Which of 8 crystals that contain indium has a Fermi velocity of 12.97 ×10⁵ m/s, within 0.10 ×10⁵ m/s? I calculated the Fermi velocity with PBEsol+D3(BJ) in GPAW 26.7.0, one candidate at a time. Here is the volume per atom of each candidate, as found in earlier calculations.

\begin{tabular}{lrr}
\hline
candidate & structure & volume per atom (Å³) \\
\hline
InAg2Au & P-3m1 & 17.4 \\
InAuSb2 & P-4m2 & 30.3 \\
InSb & rock salt & 26.2 \\
InAg3 & Cu3Au type & 16.9 \\
InSb & R-3m & 26.2 \\
In2Au & antifluorite & 22.2 \\
InCu2Au & F-43m & 14.8 \\
AlInSi & half-Heusler & 20.7 \\
\hline
\end{tabular}

Earlier results offer a useful hint for crystals that contain indium. Those with a larger volume per atom mostly have a lower Fermi velocity, so I chose with that in mind.

First up is InSb (R-3m), with a Fermi velocity of 10.46 ×10⁵ m/s.

The result is below the target, so I picked AlInSi, whose volume per atom is smaller at 20.7 Å³. It gives 9.71 ×10⁵ m/s.

The result for AlInSi moved away from the target, against the rule of thumb, so the volume per atom is not all that counts. I carried on with the search. Falling short of the target, I turned to a crystal with a smaller volume per atom, InCu2Au at 14.8 Å³. It gives 13.01 ×10⁵ m/s.

This is the crystal I was looking for, and the search ends after three runs.